This search determined the pressure at which the volume per atom of PbSe (rock salt) equalled 29.62 Å³ within 0.04 Å³, using PBE in GPAW 26.7.0. At no setting other than 0, 0.5, 1 and 1.5 GPa was a run possible.

Starting at 0 GPa, the calculation returned 29.91 Å³. The result up to this point was too high. Because pressure lowers the volume per atom, the setting was changed to 0.5 GPa. This gave 29.59 Å³. This was within the tolerance, and the search ended.